The pressure at which the lattice parameter c of Mg3Cd3Sb4 (P-42m) comes to 6.46 Å, within 0.01 Å, is sought. Calculations were performed with PBE+D4 in VASP. No settings other than 0, 1.5, 3 and 6 GPa were considered in the calculations.

A first run is made at 6 GPa. It gives 6.25 Å.

The next run used 1.5 GPa, which gave 6.46 Å. This setting was chosen on the side indicated by physics, since pressure usually shortens the lattice parameters and the preceding value was too low. The deviation from the target is within the tolerance. The search was therefore closed.